# Screening crystals of space group Amm2 for a target mean nearest-neighbour distance

Among 11 crystals of space group Amm2, one with a mean nearest-neighbour distance of 1.91 Å, within 0.03 Å, is sought. Calculations use MACE-MPA-0 in MACE 0.3.16, one candidate per run. Candidates and their mean atomic mass, known beforehand:

| candidate | mean atomic mass (u) |
|---|---|
| ZrTi3N4O2 | 32.3 |
| CdAu2GeTe4 | 136.2 |
| PdPt3Si2 | 124.6 |
| Al3CoNi4Si2 | 43.1 |
| ZrHf3Al12 | 59.4 |
| NaLaTi2S6 | 45.0 |
| W4Si7Ge | 83.7 |
| Sc5HfFeSb2 | 78.1 |
| ZrHf2TiO8 | 52.0 |
| Ni2PdPtRu2Si3 | 78.4 |
| WMoSi3Ge | 72.8 |

The choice is guided by earlier results for crystals of space group Amm2: where the mean atomic mass is higher, the mean nearest-neighbour distance is mostly larger as well.

1. Starting with Al3CoNi4Si2, the calculated mean nearest-neighbour distance is 2.41 Å.
2. The result is above target. Next is ZrTi3N4O2, with a lower mean atomic mass of 32.3 u, giving 1.91 Å.

With this result inside the tolerance, this crystal is the answer. The search ends.